The question is at which biaxial strain in its plane the film height of GaInSe2 (single layer) reaches 5.113 Å, within 0.009 Å. Calculations with PET-OMat-S in UPET 0.3.1 answer it. Only the settings 0, +1.2, +2.4 and +4.8 % are available for runs.

The first setting is +2.4 %. It yields 5.030 Å.

The value falls short of the target. One result does not fix the direction. A second run at +1.2 % yields 5.074 Å.

Drawing a straight line through the last two runs puts the target at about +0.1 %. The run is made at 0 %, as close as possible. It gives 5.117 Å.

The condition is fulfilled. No further runs are needed.